To find a crystal among 10 films with (10-10) faces with a surface energy of 2.19 J/m² (within 0.08 J/m²), I calculated candidates one at a time using MACE-MPA-0 in MACE. The table below lists the mean nearest-neighbour distance of each candidate, as known from earlier calculations.

```
candidate,crystal structure,film,mean nearest-neighbour distance (Å)
FeNi(10-10),R-3m,4.4 Å,2.398
TiCuSb(10-10),P6_3/mmc,7.8 Å,2.684
LaZnNi(10-10),P-62m,12.3 Å,2.702
TaNbN2(10-10),P-3m1,5.0 Å,2.108
LiCd(10-10),R-3m,6.1 Å,2.940
GaSe(10-10),NiAs type,9.9 Å,2.724
Cu3Ge(10-10),P6_3/mmc,13.6 Å,2.576
Ti2CN(10-10),P-3m1,5.2 Å,2.058
HfNb2CN2(10-10),P-3m1,10.9 Å,2.135
Zr3C2N(10-10),P-31m,9.7 Å,2.236
```

The choice is guided by a trend seen in earlier results for films with (10-10) faces: a larger mean nearest-neighbour distance mostly goes with a lower surface energy.

I began with Zr3C2N(10-10) and got a surface energy of 2.62 J/m². That is too high, so a crystal with a larger mean nearest-neighbour distance comes next: FeNi(10-10), whose mean nearest-neighbour distance is 2.398 Å. It gives 2.14 J/m². This crystal matches 2.19 J/m² within tolerance, which ends the search.